Using LAMMPS with rigid-ion Morse, I determine at which pressure the maximum zone-centre phonon frequency without LO shift of NiO (rock salt) is 384.43 cm⁻¹, to within 5.00 cm⁻¹. I can run the calculations only at the following settings: 0, 5, 10, 15 and 20 GPa.

I begin with a run at 0 GPa and obtain 356.18 cm⁻¹.

I began at the extreme setting of the range. That result fell short of the target, which leaves only the settings on one side. With 10 GPa I get 408.96 cm⁻¹.

From a straight line through the last two results, I expect the target near 5.4 GPa. At 5 GPa, the nearest setting I can use, the result is 383.96 cm⁻¹.

This is close enough to 384.43 cm⁻¹, so no further run is needed.